**Finding the strain along [0001] under uniaxial stress that gives Al2O3 (R-3c) a chosen density**

For Al2O3 (R-3c), what strain along [0001] under uniaxial stress gives a density of 4.030 g/cm³ within 0.005 g/cm³? Calculations with rigid-ion Morse, done in LAMMPS, will tell us. The calculations can only be run at the following settings: 0, +1.5, +3 and +4.5 %.

Our first calculation is at 0 %. The result is 4.061 g/cm³. The result so far is too high. Since stretching a crystal usually lowers its density, the next setting should lie on the side that corrects this, so we ran +1.5 %, which gave 4.027 g/cm³. This result meets the target within the tolerance, so we stopped the search at this point.